A hunt through crystals of space group R3m for a given minimum optical phonon frequency

Among 12 crystals of space group R3m, we search for one with a minimum optical phonon frequency of 17 cm⁻¹, within 4 cm⁻¹, calculating each candidate in turn with PET-OMat-S in UPET 0.3.1.

Earlier calculations already give the bulk modulus of each candidate, listed below.

| candidate | bulk modulus (GPa) |
|---|---|
| Nb3V3Mn2 | 193 |
| ZnGeN2 | 142 |
| ZrTi2Nb2N5 | 267 |
| HfWCN | 293 |
| Al7Sb2As2P3 | 64 |
| PbSnS3 | 15 |
| Ge2Sn3C9 | 112 |
| Si8PbC | 75 |
| Si4Pb | 62 |
| Li5AlAgSn | 36 |
| Al3In4As4P3 | 60 |
| Al3In2Bi5 | 34 |

The search draws on a trend in earlier results for crystals of space group R3m. Those with a higher bulk modulus mostly show a higher minimum optical phonon frequency. For Al7Sb2As2P3, the first candidate, the calculation returns 36 cm⁻¹. That is too high, so we pick a crystal with a lower bulk modulus: Al3In2Bi5, with 34 GPa. It gives 18 cm⁻¹. That matches the target of 17 cm⁻¹, and the search ends after two runs.